This search determines the pressure that brings the lattice parameter b of ZrSiO4 (Cmmm) to 6.66 Å (tolerance 0.01 Å). Each run is a MACE-MPA-0 calculation in MACE. Runs are available only at 0, 3, 6 and 12 GPa.

The search starts at 3 GPa, where the value is 6.63 Å.

Because pressure usually shortens the lattice parameters, a value that is too low calls for a move toward 0 GPa. That run gives 6.66 Å. The search is complete after two runs, since this value is within the tolerance.